## Screening films with (010) faces that contain arsenic by ionisation energy

8 films with (010) faces that contain arsenic are candidates. Target ionisation energy: 4.6 eV, within 0.1 eV. Each is calculated in turn with PBEsol+D3 in GPAW 26.7.0. Relaxation of the structures was done earlier, with PBEsol. Band gap for each candidate, from earlier calculations:

| candidate | crystal structure | film | band gap (eV) |
|---|---|---|---|
| AlGa2In3As3P3(010) | Cm | 12.2 Å | 1.0 |
| In3SbAsP(010) | Cm | 8.7 Å | 1.0 |
| AlGaAsP(010) | Pmc2_1 | 20.4 Å | 0.9 |
| Al2BAs3(010) | – | 11 Å, As at the surface | 0.5 |
| MgGeAs2(010) | Pna2_1 | 8.4 Å | 1.1 |
| Al2BAs2P(010) | – | 11 Å, P at the surface | 0.6 |
| Ga5As3P2(010) | Cm | 3.9 Å | 1.6 |
| AlGaInAs3(010) | Imm2 | 8.2 Å | 0.9 |

For films with (010) faces that contain arsenic, earlier results link a larger band gap mostly to a higher ionisation energy, which guides the next choice.

Beginning with Ga5As3P2(010), the result is 5.4 eV. This is too high, so a crystal with a smaller band gap is taken next: Al2BAs2P(010), whose band gap is 0.6 eV. It gives 4.7 eV. It is within tolerance, so this is the crystal sought.